**Search over pressure for a target lattice parameter c in Al2CoRu (P4/mmm)**

Sought here is the pressure that gives Al2CoRu (P4/mmm) a lattice parameter c of 5.786 Å within 0.004 Å. The values come from PBE in GPAW 26.7.0. At settings other than 0, 3, 6 and 9 GPa, no runs can be done.

First run: 0 GPa, giving 5.865 Å. So far the result is too high. Because pressure usually shortens the lattice parameters, the search turns to 3 GPa. The run there gives 5.837 Å.

A straight line through the last two runs reaches the target at about 8.5 GPa. The nearest available setting, 9 GPa, gives 5.787 Å. The target of 5.786 Å is met within the tolerance, and the search is complete after three runs.

Below, the runs appear in the sequence in which they were carried out.

| pressure (GPa) | c (Å) |
|---|---|
| 0 | 5.865 |
| 3 | 5.837 |
| 9 | 5.787 |